The question is at which biaxial strain in the (010) plane the minimum direct gap of AlHO2 (Cmc2_1) reaches 7.756 eV, within 0.008 eV. Calculations with mBJ in VASP 6.6.1 answer it. The input structures had been relaxed with PBE+D3(BJ). Runs are available only at -0.8, 0, +0.8 and +1.6 %.

Run one is at +0.8 % and gives 7.653 eV. This lies below the target. A single run cannot show the trend, so the next run is at -0.8 %. The result is 7.758 eV. This value lies close enough to the target of 7.756 eV. The search is complete.